## The mean nearest-neighbour distance of AuGe4 (Ccce) as a function of biaxial strain in the (010) plane

Calculations with r2SCAN in the unnamed plane-wave code serve to find the biaxial strain in the (010) plane that brings the mean nearest-neighbour distance of AuGe4 (Ccce) to 2.632 Å, to within 0.001 Å. Calculations are available only at -1.2, 0, +1.2 and +2.4 %, so the answer must be chosen from these settings.

Starting at 0 % gives 2.624 Å. The value so far is too low. Since stretching a crystal usually moves its atoms apart, the next run uses +1.2 %, which gives 2.632 Å. This meets the target of 2.632 Å within the tolerance, and no further runs are needed.